We look for a crystal among 8 crystals of two elements whose band gap is 7.299 eV, to within 0.080 eV. Each candidate is calculated in turn with mBEEF, using VASP 6.6.1. The crystal structures used here had been relaxed beforehand with r2SCAN+D3(BJ).

The following table lists the candidates together with their known mean atomic mass.

\begin{tabular}{lr}
\hline
candidate & mean atomic mass (u) \\
\hline
SiO2 (CdI2 type) & 20.0 \\
SiS2 (CdI2 type) & 30.7 \\
PdTe2 (CdI2 type) & 120.5 \\
GaSe (R3m) & 74.3 \\
TaSe5 (Cmcm) & 96.0 \\
SiTe2 (CdI2 type) & 94.4 \\
TaSe2 (P6\_3/mmc) & 113.0 \\
SiSe2 (CdI2 type) & 62.0 \\
\hline
\end{tabular}

Earlier results for crystals of two elements show that those with a higher mean atomic mass mostly have a smaller band gap. This guides the choice of the next candidate.

We start with SiTe2, which gives 0.000 eV. Since the value is too low, the next candidate is SiO2, with a lower mean atomic mass of 20.0 u. Its result is 7.311 eV. SiO2 meets the target with 7.311 eV.